Which of 12 crystals of three elements has a transverse speed of sound of 3.0 km/s, within 0.1 km/s? The transverse speed of sound is calculated for one candidate at a time, with LDA in CP2K. The table lists the candidates with their mean nearest-neighbour distance. The values come from earlier calculations.

| candidate | structure | mean nearest-neighbour distance (Å) |
|---|---|---|
| ZnHgSe2 | P6_3mc | 2.4751 |
| Ga2PN | P-4m2 | 2.0887 |
| MgTiO3 | R-3 | 1.8892 |
| In2AsP | I-42d | 2.5545 |
| ZrSiO4 | F-43m | 1.6678 |
| CaHgO2 | R-3m | 2.0482 |
| Zn2TeSe | I-42d | 2.4756 |
| Al3AsP2 | P3m1 | 2.3637 |
| Si5Sn2Pb | P-42m | 2.4512 |
| Sc3AlN4 | P-43m | 1.9796 |
| Cd4Te3Se | Pmm2 | 2.7079 |
| Na3AsS4 | I-43m | 2.4208 |

Earlier results for crystals of three elements show that those with a larger mean nearest-neighbour distance mostly have a lower transverse speed of sound. This trend guided the choice of candidates.

The first candidate is ZnHgSe2. Its transverse speed of sound is 1.7 km/s. The value is too low. The search moves to a smaller mean nearest-neighbour distance. Ga2PN, with 2.0887 Å, gives 3.7 km/s. This exceeds the target. Al3AsP2 is chosen next, since its mean nearest-neighbour distance of 2.3637 Å is larger. The result is 4.0 km/s. Al3AsP2 does not follow the rule of thumb. Its result lies further from the target. Other factors besides the mean nearest-neighbour distance play a part. The search continues. With the result too high, a candidate with a larger mean nearest-neighbour distance is selected, namely Si5Sn2Pb at 2.4512 Å. It yields 3.0 km/s. The crystal meets the condition. The search took four runs.